Among 13 films with (010) faces, we search for one with a minimum direct gap of 1.2 eV, within 0.1 eV, calculating each candidate in turn with r2SCAN in the unnamed plane-wave code.

Earlier calculations already give the mean nearest-neighbour distance of each candidate, listed below.

```
candidate          crystal structure    film  mean nearest-neighbour distance (Å)
Mg2Zn2CdTe5(010)                Imm2   6.7 Å                               2.6887
TlAgSe(010)                     Pnma   4.6 Å                               2.7210
InCdAgSe3(010)                    Cm   4.3 Å                               2.5480
MgZnO2(010)                     C2/m   7.5 Å                               2.0325
NbVO5(010)                        Cm   7.4 Å                               1.7263
SnSiO4(010)                     Cmmm  16.3 Å                               1.8390
Sc2TiSiO7(010)                    Cm   8.7 Å                               1.7683
SiO2(010)                     Pna2_1  14.2 Å                               1.5932
HgP4(010)                     P2_1/c   7.8 Å                               2.2664
AlGaAsP(010)                      Cm  11.8 Å                               2.3677
In3AsP2(010)                    Imm2  18.9 Å                               2.5590
Cd2Hg3Te3Se2(010)                 Cm   4.6 Å                               2.6528
CdSiN2(010)                   Pna2_1  10.0 Å                               1.8352
```

The search draws on a trend in earlier results for films with (010) faces. Those with a larger mean nearest-neighbour distance mostly show a smaller minimum direct gap.

1. The search starts with Sc2TiSiO7(010). Its minimum direct gap is 4.4 eV.
2. That is too high, so we pick a crystal with a larger mean nearest-neighbour distance: TlAgSe(010), with 2.7210 Å. It gives 1.2 eV.

With that, the search finds its crystal and ends.